Searching crystals that contain calcium for a chosen elastic constant C11

The question is which of 10 crystals that contain calcium has an elastic constant C11 of 129.0 GPa, within 6.0 GPa. We calculate the elastic constant C11 one candidate at a time, with LDA in SIESTA.

The following table lists the formation energy for each candidate, taken from earlier calculations.

| candidate | structure | formation energy (eV/atom) |
|---|---|---|
| Ca2MgAsN | P4/mmm | -1.328 |
| CaLi2 | cubic Laves | -0.022 |
| CaPb2Bi2 | P-3m1 | -0.250 |
| CaPbSe2 | R-3m | -1.377 |
| Ca2PI | P3m1 | -1.596 |
| CaAg2GeO4 | I-42m | -1.604 |
| Ca2BiI | P3m1 | -1.347 |
| CaP2C | R-3m | 0.071 |
| Ba2CaMoO6 | Fm-3m | -3.222 |
| CaSiGe | R3m | -0.521 |

In earlier results for crystals that contain calcium, the formation energy and the elastic constant C11 mostly move in opposite directions: a higher formation energy tends to come with a lower elastic constant C11. This informs which candidate we take.

1. We start with Ca2BiI, which gives 45.6 GPa.
2. The value falls short, so we go to Ca2PI, whose formation energy of -1.596 eV/atom is lower. We obtain 64.3 GPa.
3. Too low. The next candidate, CaAg2GeO4, has a lower formation energy of -1.604 eV/atom and gives 131.4 GPa.

That matches the target of 129.0 GPa, so this crystal is the one sought.